# The volume per atom of crystals that contain hafnium and the search for a target value

The question was which of 11 crystals that contain hafnium would reach a volume per atom of 16.43 Å³, to within 0.30 Å³. To answer it, the volume per atom was calculated for one candidate after another with PET-MAD-S 1.6, using UPET 0.3.1.

For all candidates, the mean atomic mass was already available, as shown in the table.

| candidate | structure | mean atomic mass (u) |
|---|---|---|
| CsHfTlF6 | P3m1 | 70 |
| Li2HfF6 | P-31m | 34 |
| Zr2HfN3 | I4/mmm | 67 |
| HfSiGePbO8 | P-1 | 51 |
| HfTa5Si3C3 | Cm | 100 |
| Hf4BN3 | Pm-3m | 96 |
| SrHfSb2S2 | P4mm | 96 |
| Hf2Pd | I4/mmm | 154 |
| Hf5Si3 | P6_3/mcm | 122 |
| HfSi3Ge2N8 | Cm | 37 |
| HfMoSi | Pnma | 101 |

The choice was guided by earlier results for crystals that contain hafnium, in which a higher mean atomic mass was mostly found together with a larger volume per atom.

I started with Hf2Pd, which gave 19.25 Å³. This was too high, so a crystal with a lower mean atomic mass was chosen next: HfMoSi, whose mean atomic mass was 101 u. It gave 16.46 Å³. The result was within the tolerance, so this crystal was the one looked for.